The task is to find, among 14 crystals that contain zinc, a crystal whose shear modulus is 29 GPa. A deviation of 2 GPa is allowed. The calculations use SevenNet-0 in SevenNet 0.13.0, one crystal after another. From earlier calculations, each candidate has a known volume per atom. The table gives them.

```
candidate    structure  volume per atom (Å³)
MgZn4O5          I-4m2                 12.40
ZnCd2HgSe4        P3m1                 28.57
Zn6As3P           R-3m                 20.51
ZnHg2Te2S         Imm2                 30.85
TiZnO3            R-3c                 10.59
ZnCd2HgTe4        P3m1                 34.75
ZnBeHg2Te4        Pmm2                 30.89
Mg2Zn3Cd3O8       P3m1                 14.01
ZnCd2CuO4           Pm                 14.29
ZnCd2HgS4         P3m1                 24.92
Zr6ZnCo           Pm-3                 20.16
MgZnGe4O10        Amm2                 11.08
Sc4ZnCdO8        F-43m                 12.87
Zn2SnF6          P-62m                 14.57
```

What do earlier results tell us? For crystals that contain zinc, the shear modulus is mostly lower when the volume per atom is larger. We pick candidates with this in mind. First we calculate Zr6ZnCo. This gives 16 GPa. We are too low. A crystal with a smaller volume per atom should help. Zn2SnF6 has 14.57 Å³ and gives 20 GPa. This is too low. So we pick a crystal with a smaller volume per atom: MgZnGe4O10, with 11.08 Å³. It gives 64 GPa. Draw a straight line through the last two points. It meets the target near a volume per atom of 13.86 Å³. The closest remaining candidate is Mg2Zn3Cd3O8 (14.01 Å³). The result is 28 GPa. This matches the target of 29 GPa, so this crystal is the answer.